Finding the biaxial strain in the (0001) plane at which HgO (P3_221) reaches the wanted strain normal to the plane

At which biaxial strain in the (0001) plane does the strain normal to the plane of HgO (P3_221) come to 0.897 %, within 0.100 %? We answer this with PBE+D3(BJ) calculations in VASP. At present, runs can be done only at -1.5, -0.75, +0.75 and +1.5 %.

The first run, at +0.75 %, gives -0.550 %.

So far the result is too low, and a crystal that is stretched in a plane usually gets thinner across it. The search therefore moves to -1.5 %, giving 1.156 %.

The target lies between the results at -1.5 % and +0.75 %, so the next run is at -0.75 %, between them. It gives 0.548 %.

Neither -1.5 % nor -0.75 %, adjacent among the available settings, comes within tolerance of the target, although 0.897 % lies between their results. The nearer one is -1.5 % (1.156 %). Interpolating linearly, the target would be reached at about -1.18 %.

Summary of all runs so far, in the order they were made:

| strain (%) | normal strain (%) |
|---|---|
| 0.75 | -0.550 |
| -1.5 | 1.156 |
| -0.75 | 0.548 |